## Which of the oxygen vacancies has the wanted defect formation energy

SevenNet-l3i5 calculations in SevenNet are used to find, among 11 oxygen vacancies, one with a defect formation energy of 3.99 eV. A result within 0.10 eV counts as a match. Candidates are calculated one by one. Earlier calculations give the maximum shift of a host atom of each candidate. They are listed below.

| candidate | crystal structure | defect | max. shift of a host atom (Å) |
|---|---|---|---|
| Ba2ZrHfO6 | P4/mmm | O vacancy (next to 2 Zr), cell of 29 atoms | 0.163 |
| HfTi3O8 | Pm | O vacancy (site 2 of 8), cell of 23 atoms | 0.213 |
| Ba2HfTiO6 | Fm-3m | O vacancy, cell of 39 atoms | 0.112 |
| KYSO | Pmm2 | O vacancy, cell of 31 atoms | 0.579 |
| SiGeSn2O8 | Cmm2 | O vacancy (site 1 of 4), cell of 23 atoms | 0.663 |
| Zr3HfO8 | Amm2 | O vacancy (site 1 of 6), cell of 23 atoms | 0.199 |
| AlInCu2O4 | P-3m1 | O vacancy (next to 1 Cu), cell of 31 atoms | 0.325 |
| GeBi2O5 | Cmc2_1 | O vacancy (1-fold site), cell of 31 atoms | 0.216 |
| BaZrO3 | cubic perovskite | O vacancy, cell of 34 atoms | 0.124 |
| Mg2Zn3O5 | R3m | O vacancy (site 2 of 5), cell of 29 atoms | 0.225 |
| Ga4GeO8 | C2/m | O vacancy (next to 1 Ga and 2 Ge), cell of 25 atoms | 0.334 |

Earlier results for oxygen vacancies show that a larger maximum shift of a host atom mostly goes with a lower defect formation energy. This guides the choice of candidates.

The first candidate is the O vacancy in AlInCu2O4. Its defect formation energy comes out at 3.81 eV. This is too low. A crystal with a smaller maximum shift of a host atom is next: the O vacancy in Mg2Zn3O5, with 0.225 Å. It gives 4.01 eV. The crystal meets the target. No further candidates are needed.